We look for a change in volume per atom of -0.75 %, to within 0.10 %, among 13 point defects in crystals that contain gallium, calculating the candidates one by one with PBE+D3(BJ) in GPAW 26.7.0.

The table below gives the distance to the site's neighbours for each candidate, as obtained in earlier calculations.

```json
[
  {"candidate": "AlGa5As6", "crystal structure": "P3m1", "defect": "Pb-doped, cell of 36 atoms", "mean distance to neighbours (Å)": 2.73},
  {"candidate": "Al3Ga5Se8", "crystal structure": "P3m1", "defect": "Sn-doped, cell of 48 atoms", "mean distance to neighbours (Å)": 2.70},
  {"candidate": "Ga2SeS", "crystal structure": "P3m1", "defect": "4.17% Zn", "mean distance to neighbours (Å)": 2.42},
  {"candidate": "GaTlTeSe", "crystal structure": "P-6m2", "defect": "Sn-doped, cell of 32 atoms", "mean distance to neighbours (Å)": 2.80},
  {"candidate": "Ga3Te2Se", "crystal structure": "C2/m", "defect": "Fe-doped, cell of 36 atoms", "mean distance to neighbours (Å)": 2.48},
  {"candidate": "Ga4Te3S", "crystal structure": "P3m1", "defect": "Ge-doped, −2% biaxial strain in the (0001) plane, cell of 32 atoms", "mean distance to neighbours (Å)": 2.62},
  {"candidate": "GaSbTe3", "crystal structure": "R3m", "defect": "14.3% Pb", "mean distance to neighbours (Å)": 3.10},
  {"candidate": "Ga2In6Se5S3", "crystal structure": "Pm", "defect": "20% Br", "mean distance to neighbours (Å)": 2.81},
  {"candidate": "Ga4SeS3", "crystal structure": "Cm", "defect": "Zn-doped, cell of 32 atoms", "mean distance to neighbours (Å)": 2.41},
  {"candidate": "Ga3InSe4", "crystal structure": "P3m1", "defect": "Cl-doped, cell of 32 atoms", "mean distance to neighbours (Å)": 2.61},
  {"candidate": "Ga3InSe3S", "crystal structure": "P3m1", "defect": "16.7% Cl", "mean distance to neighbours (Å)": 2.65},
  {"candidate": "GaIn3Se4", "crystal structure": "Pm", "defect": "8.33% Sn", "mean distance to neighbours (Å)": 2.71},
  {"candidate": "Ga3InTeSe3", "crystal structure": "P3m1", "defect": "8.33% Bi", "mean distance to neighbours (Å)": 2.69}
]
```

Previous results for point defects in crystals that contain gallium point to a simple trend, in which those with a larger distance to the site's neighbours mostly also have a larger change in volume per atom. The choice of candidates follows this trend. The first candidate is Ga3InTeSe3 with 8.33% Bi, and its change in volume per atom comes out as 1.35 %. Too high, so we move to a smaller distance to the site's neighbours and try Zn-doped Ga4SeS3 (2.41 Å). Its result is -0.98 %. Going by a linear estimate through the last two results, the target lies at a distance to the site's neighbours near 2.44 Å. Among the remaining crystals, Ga2SeS with 4.17% Zn is closest with 2.42 Å, and it gives -0.80 %. This is the crystal we were looking for, and the search ends here.